The question here is which of 10 crystals that contain aluminium has a bulk modulus of 131 GPa, within 6 GPa. The bulk modulus is calculated for one candidate at a time with SevenNet-0 in SevenNet 0.13.0. Listed in the following table is the formation energy of each candidate, as obtained in earlier calculations.

| candidate | structure | formation energy (eV/atom) |
|---|---|---|
| AlGaIn2Sb4 | P3m1 | -0.1276 |
| Al4Ni3Ag | R-3m | -0.2918 |
| ScAl3O6 | R32 | -3.1080 |
| Mg3ScAl3In2O12 | Cm | -2.6587 |
| AlAgO2 | R-3m | -1.9846 |
| Y2ScAlN4 | R-3m | -1.5422 |
| AlP | wurtzite | -0.6503 |
| ScZn2Al3O8 | R-3m | -2.7001 |
| Al3In3SbAs4P | Cm | -0.3321 |
| Ti2AlGaO6 | R3 | -2.5956 |

Among crystals that contain aluminium, a higher formation energy has mostly gone with a lower bulk modulus in earlier results, and the choice of candidates follows this. Starting with Ti2AlGaO6, the calculation gives 177 GPa. Next comes Y2ScAlN4, chosen for its higher formation energy of -1.5422 eV/atom because the last result was too high, and it yields 194 GPa. The result for Y2ScAlN4 moved away from the target, against the rule of thumb, so formation energy is not all that counts. The search continues. Since the value is too high, a crystal with a higher formation energy is chosen next. This is Al4Ni3Ag, with -0.2918 eV/atom, and it gives 132 GPa. Here the tolerance is met, and this crystal is the one that was looked for.